Finding a target volume per atom among crystals of space group Pnma

My aim was to find a crystal among 17 crystals of space group Pnma with a volume per atom of 10.665 Å³, allowing a deviation of 0.900 Å³. Each candidate was calculated separately with PET-MAD-S 1.6+D3(BJ) in UPET 0.3.1. I started from the known mean atomic mass of the candidates, listed below.

| candidate | mean atomic mass (u) |
|---|---|
| LaLuO3 | 72.38 |
| TaCuS3 | 68.14 |
| CaF2 | 26.02 |
| BaCl2 | 69.41 |
| In2Se3 | 93.31 |
| Te2C | 89.07 |
| Sr2ZnS3 | 56.13 |
| BiSI | 122.65 |
| HfPdSi | 104.33 |
| TiPtSi | 90.34 |
| Sb2Se3 | 96.09 |
| BiSCl | 92.16 |
| SbSI | 93.57 |
| H4CSN2 | 9.51 |
| Sb2S3 | 67.94 |
| SbSeI | 109.21 |
| BaI2 | 130.38 |

Earlier results for crystals of space group Pnma show that those with a higher mean atomic mass mostly have a larger volume per atom. I used this to guide my choice. I started with SbSI, which gave 29.968 Å³. This was too high, so I chose a crystal with a lower mean atomic mass next: CaF2, whose mean atomic mass is 26.02 u. It gave 12.147 Å³. A linear estimate from the last two results pointed to a mean atomic mass of about 20.40 u. I picked H4CSN2, with 9.51 u, as the closest remaining crystal and obtained 10.461 Å³. I took this crystal as the answer, having made three runs.